At which biaxial strain in its plane does WS2 (single layer) reach a maximum zone-centre phonon frequency without LO shift of 421.85 cm⁻¹, within 0.80 cm⁻¹? We settle this with PBE calculations done in GPAW. The available settings are 0, +1, +2 and +3 %, and any answer must come from this list.

The first run, at 0 %, gives 427.26 cm⁻¹. The first run already used the setting at the end of the range, and its value came out too high. Only settings on one side remain, so the next run used +2 %, which gave 416.73 cm⁻¹.

Drawing a straight line through the last two results puts the target at roughly +1.0 %. The next run was therefore at +1 %, the nearest available setting, and gives 422.14 cm⁻¹. This result is inside the tolerance, so the search is complete.

The runs described so far are summarised below, in the order in which we made them.

```
strain (%)  max. phonon at Γ, no LO shift (cm⁻¹)
0                                         427.26
2                                         416.73
1                                         422.14
```